## Biaxial strain in the (001) plane needed for a target minimum direct gap in K2TaVO6 (Amm2)

Target: minimum direct gap of K2TaVO6 (Amm2) at 3.90 eV ± 0.01 eV. Variable: biaxial strain in the (001) plane. Method HSE06, program unnamed. Crystal structures were relaxed with PBEsol before these calculations. Runs are available only at -2.25, -1.5, -0.75 and 0 %.

At −2.25 %: 3.97 eV. Result of the first run is above the target. That run already sat at the limit of the range, so the search can only move one way. −1.5 % gives 3.89 eV. That meets the tolerance. No further runs needed.